One at a time, 9 crystals that contain zinc are calculated with r2SCAN in the unnamed plane-wave code until one gives a basal-plane lattice thermal conductivity at 300 K of 7 W/(m K) within 1 W/(m K). The table below lists the transverse speed of sound of each candidate, known from earlier calculations.

```json
[
  {"candidate": "HgZnTe2", "structure": "P-4m2", "transverse speed of sound (km/s)": 1.644},
  {"candidate": "ZnGeAs2", "structure": "I-42d", "transverse speed of sound (km/s)": 2.879},
  {"candidate": "ZnCd3Te2Se2", "structure": "P3m1", "transverse speed of sound (km/s)": 1.634},
  {"candidate": "Zn3TeS2", "structure": "P3m1", "transverse speed of sound (km/s)": 2.543},
  {"candidate": "Zn2SiGeAs4", "structure": "I-4", "transverse speed of sound (km/s)": 3.033},
  {"candidate": "Mg2ZnCdO4", "structure": "P3m1", "transverse speed of sound (km/s)": 2.804},
  {"candidate": "ZnCdO2", "structure": "P3m1", "transverse speed of sound (km/s)": 1.993},
  {"candidate": "ZnCu2GeTe4", "structure": "I-42m", "transverse speed of sound (km/s)": 2.098},
  {"candidate": "ZnS", "structure": "wurtzite", "transverse speed of sound (km/s)": 2.921}
]
```

For crystals that contain zinc, earlier results show that a higher transverse speed of sound mostly goes with a higher basal-plane lattice thermal conductivity at 300 K. This trend guides the choice of the next candidate.

1. First in line is ZnCd3Te2Se2, with a basal-plane lattice thermal conductivity at 300 K of 5 W/(m K).
2. A higher transverse speed of sound is needed, and HgZnTe2 (1.644 km/s) is calculated next, returning 2 W/(m K).
3. Against expectation, HgZnTe2 moves the result away from the target, so more than transverse speed of sound is at work. The search proceeds. Since the value is too low, ZnCdO2 is tried next, having a higher transverse speed of sound of 1.993 km/s. It yields 7 W/(m K).

This crystal is the one sought, and the search ends after three runs.